**Locating a chosen band gap among crystals that contain scandium**

The task is to find, among 11 crystals that contain scandium, one whose band gap is 0.84 eV within 0.10 eV. Candidates are calculated one by one with r2SCAN+rVV10, using VASP.

Values of the volume per atom, known from earlier calculations, are available for all candidates and are gathered below.

| candidate | structure | volume per atom (Å³) |
|---|---|---|
| ScTe | NiAs type | 25.460 |
| ScPd3 | Cu3Au type | 15.596 |
| ScGe2SbS5 | P3m1 | 21.213 |
| Y3Sc2Ga3N8 | Cm | 12.663 |
| ScSbSe3 | R3m | 25.543 |
| ScSbTeSe2 | R3m | 27.356 |
| Sc2GaInN4 | Cmmm | 11.263 |
| ScHfSn | P4/nmm | 23.110 |
| ScGaO3 | Pnma | 9.996 |
| ScGaN2 | R3m | 12.923 |
| ScGe2SbTe5 | R3m | 29.828 |

In the search that follows, one guide is the trend seen earlier for crystals that contain scandium: where the volume per atom is larger, the band gap is mostly smaller.

A first calculation, for ScGaO3, yields a band gap of 5.17 eV.

The result lies above the target. The next candidate therefore has a larger volume per atom, namely ScGe2SbTe5 at 29.828 Å³, and gives 0.00 eV.

Drawing a straight line through the last two points, one expects the target at a volume per atom of roughly 26.606 Å³. The nearest remaining crystal is ScSbTeSe2, with 27.356 Å³, which yields 0.89 eV.

Here the target of 0.84 eV is met, and the crystal in question has been found after three runs.